The task is to find, among 14 crystals of space group Pm, one with a band gap of 2.023 eV ± 0.060 eV. The candidates are calculated one after another with PBE0 in VASP. All calculations used structures previously relaxed with r2SCAN. The search is guided by the mean atomic mass, which is known for all candidates:

```
candidate      mean atomic mass (u)
MgCdO2                        42.18
NaAgH2S2                      32.83
NaAuH2S2                      47.68
Mg2BeCd2HgTe6                104.05
WGeO5                         48.07
Sc4AlIn3N8                    41.46
MgZnO2                        30.42
WPbO5                         67.29
Ag6AsPS8                      63.10
Al5InP4N2                     33.47
AlIn2P2N                      55.43
Mg3ZnCd2O6                    38.26
ScAl4Ga2InP8                  40.93
ScAlGaInAs4                   69.52
```

For crystals of space group Pm, earlier results suggest that a higher mean atomic mass usually comes with a smaller band gap, so the choice follows that trend.

The first candidate is Sc4AlIn3N8. Its band gap comes out as 2.984 eV. A candidate with a higher mean atomic mass should bring the value down. The next one is ScAlGaInAs4, whose mean atomic mass is 69.52 u, and it gives 2.032 eV. This matches the target of 2.023 eV within the tolerance. The crystal sought has been found.